## Tuning the lattice parameter b of Ge4Sn (C2/m) by share of Ge replaced by Si

Calculations (GFN1-xTB, tblite) are used to find at which share of Ge replaced by Si the lattice parameter b of Ge4Sn (C2/m) equals 4.17 Å, to within 0.01 Å. No settings other than 0, 12.5, 50, 87.5 and 100 % can be run.

Run 1, at 0 %: 4.19 Å. The first run was made at an end of the available range and gave a value that was too high, so only settings on one side remain. 50 % was run next and gave 4.13 Å. The last two runs, joined by a straight line, put the target near 17 %. At 12.5 %, the nearest available setting, 4.17 Å is obtained. This meets the target of 4.17 Å within the tolerance. No further runs were made.